The search covers 9 crystals that contain tantalum. Target: a band gap of 3.773 eV, within 0.100 eV. Each candidate is calculated in turn, with PBEsol in SIESTA. All crystal structures come from an earlier relaxation with LDA.

Each candidate's mean atomic mass is listed below. No calculation is needed for it.

| candidate | structure | mean atomic mass (u) |
|---|---|---|
| Sr2TiTaO6 | P4/mmm | 50.0 |
| Hf2TaWO8 | Cmmm | 70.8 |
| Ta3NbO10 | Pm | 56.8 |
| LaTaO4 | P2_1/c | 64.0 |
| Ba2TaBiO6 | I4/m | 76.1 |
| Ta3Nb2 | C2/m | 145.7 |
| TaNbB2O8 | I-4m2 | 35.3 |
| Ca2TaBiO6 | I4/m | 56.6 |
| TaAlSi2O8 | I-4m2 | 32.7 |

Earlier results cover crystals that contain tantalum. In these, the band gap is mostly smaller where the mean atomic mass is higher. The search uses this as a guide.

The search starts with Ba2TaBiO6. The result is 2.610 eV.

The result falls short of the target. So the search moves to a lower mean atomic mass, picking Sr2TiTaO6 (50.0 u). The result is 0.000 eV.

Sr2TiTaO6 breaks the rule of thumb. Its result lies further from the target. So the mean atomic mass is not all that counts. Since the value lies below the target, we choose a lower mean atomic mass and calculate TaAlSi2O8 (32.7 u), which gives 3.825 eV.

This crystal meets the target of 3.773 eV. The search stops.